## Biaxial strain in the (0001) plane needed to reach a target minimum optical phonon frequency in WMoN2 (P-6m2)

We look for the biaxial strain in the (0001) plane at which the minimum optical phonon frequency of WMoN2 (P-6m2) equals 102.01 cm⁻¹, allowing a tolerance of 1.00 cm⁻¹. The answer comes from calculations with PBE in VASP. The runs were limited to -2, -1, 0, +1 and +2 %, and any answer has to be chosen from among these settings.

At -2 %, the starting point, the result is 116.57 cm⁻¹.

The search began at one boundary of the settings, where the value proved too high. Moving to the only side left, it tries -1 % and finds 111.51 cm⁻¹.

A linear estimate from the last two results puts the target near +0.9 %. We run the closest available setting, +1 %, and obtain 102.30 cm⁻¹.

Since this lies within the tolerance, the search is finished.